# The share of Si replaced by Ge at which PtSi (Pnma) attains a given lattice parameter a

The question is at which share of Si replaced by Ge the lattice parameter a of PtSi (Pnma) reaches 5.8364 Å, within 0.0090 Å. Calculations with PBE in VASP provide the answer. Calculations are available only at 0, 25, 50, 75 and 100 %, so the search is confined to these settings.

Starting at 0 %, the calculation gives 5.6549 Å.

With the first run placed at one end of the range of settings and its result too low, the remaining candidates all lay on one side, and the following run, at 50 %, gave 5.7487 Å.

From the last two runs, a linear estimate puts the target at roughly 97 %. The closest setting that can be used is 100 %, where the value is 5.8307 Å.

This is close enough to the target of 5.8364 Å, and the search ended after three runs.